Out of 11 crystals of space group R3c, we want one whose maximum zone-centre phonon frequency without LO shift comes to 217.90 cm⁻¹, with a tolerance of 20.00 cm⁻¹. The maximum zone-centre phonon frequency without LO shift is computed with MACE-MPA-0 in MACE 0.3.16, one candidate after another. The following table gives the known mean atomic mass for each candidate.

| candidate | mean atomic mass (u) |
|---|---|
| GaInSe3 | 84.29 |
| GaInS3 | 56.14 |
| GaInO3 | 46.51 |
| ScAlO3 | 23.99 |
| BiFeO3 | 62.56 |
| InBiC3N6 | 40.35 |
| AlGaSe3 | 66.72 |
| AlGaO3 | 28.94 |
| TiAlO3 | 24.57 |
| YInO3 | 50.34 |
| CrFeO3 | 31.17 |

Within crystals of space group R3c, earlier results link the two properties. Crystals with a higher mean atomic mass mostly have a lower maximum zone-centre phonon frequency without LO shift, and we pick the next candidate with this in mind. The search begins with AlGaSe3. Its maximum zone-centre phonon frequency without LO shift is 267.48 cm⁻¹. Too high. We pick GaInSe3, whose mean atomic mass is higher at 84.29 u, and obtain 205.56 cm⁻¹. This crystal meets the target of 217.90 cm⁻¹ within the tolerance, so we stop after two runs.